**Biaxial strain in the (0001) plane as a means of fixing the volume per atom of MoTe2 (P6_3/mmc)**

Aim: to find the biaxial strain in the (0001) plane at which the volume per atom of MoTe2 (P6_3/mmc) reaches 24.57 Å³, within 0.06 Å³. Method: rev-vdW-DF2 calculations in VASP 6.6.1. Only the settings -3, -2, -1 and 0 % are available for the calculations.

At 0 % the first result is 25.35 Å³. The current result is too high. It is known that stretching a crystal usually gives it more volume, so the search moves to -1 %, where the value is 24.98 Å³. Estimate (straight line through the last two runs): about -2.1 %. Next run at -2 %, nearest available. Result: 24.61 Å³. The value is within the tolerance, which ends the search after three runs.